## Search over biaxial strain in the (001) plane for a given in-plane stress of Ba2ZrPbO6 (P4/mmm)

The runs below seek the biaxial strain in the (001) plane at which Ba2ZrPbO6 (P4/mmm) has an in-plane stress of -9.5 GPa, within 0.8 GPa. All of them were carried out with PBE in VASP. Calculations in this data set can be run only at -3, -1.5, +1.5 and +3 %, and no intermediate settings are available.

A first calculation at +1.5 % returns 3.8 GPa. The value so far was too high, and since more stretching needs more tensile stress, the search moved to -3 %, which gave -9.6 GPa. This is within the tolerance of the target, so the search ended here after two runs. The interpolated setting for exactly -9.5 GPa lies at about -2.97 %.